Problem: at which pressure does the lattice parameter a of Ca2AuN (Heusler) reach 6.63 Å, within 0.01 Å? Calculations with MACE-MPA-0 in MACE answer this. Only the following settings are available for calculation: 0, 2.5, 5, 7.5 and 10 GPa.

The search begins at 5 GPa, where the value is 6.69 Å. The last result is too high, and pressure usually shortens the lattice parameters. Accordingly, 10 GPa is tried next. It yields 6.57 Å.

The linear estimate from the last two runs is about 7.5 GPa. The next run is at the nearest setting, 7.5 GPa, and gives 6.63 Å. The tolerance is met, so no further run is needed.